**Selection by formation energy among crystals of space group C2/m**

The formation energy of 10 crystals of space group C2/m is computed candidate by candidate at the PBE level in VASP 6.6.1 until a value of −0.6635 eV/atom within 0.0700 eV/atom is obtained. The mean nearest-neighbour distance of each candidate, as known from earlier calculations, is listed in the following table.

| candidate | mean nearest-neighbour distance (Å) |
|---|---|
| Co4NiPdPt2O8 | 1.92 |
| Mn2Al6Cu3Re | 2.58 |
| Co2Rh | 2.53 |
| Cr2PbAs2H2O10 | 1.63 |
| LaTaFe4Si4 | 2.37 |
| Sb8Te3Se3 | 2.93 |
| AlIn2Sb2P | 2.67 |
| YInN2 | 2.37 |
| Sc3AlN4 | 2.18 |
| Hf4CN3 | 2.27 |

Among crystals of space group C2/m, a higher formation energy has mostly been found together with a larger mean nearest-neighbour distance in earlier work. The selection is guided accordingly.

The search begins with Mn2Al6Cu3Re, for which a formation energy of −0.2153 eV/atom is calculated. As the result is too high, YInN2 is calculated next, its mean nearest-neighbour distance of 2.37 Å being smaller. It yields −0.7026 eV/atom. This crystal is therefore the one sought, and the search was ended after two runs.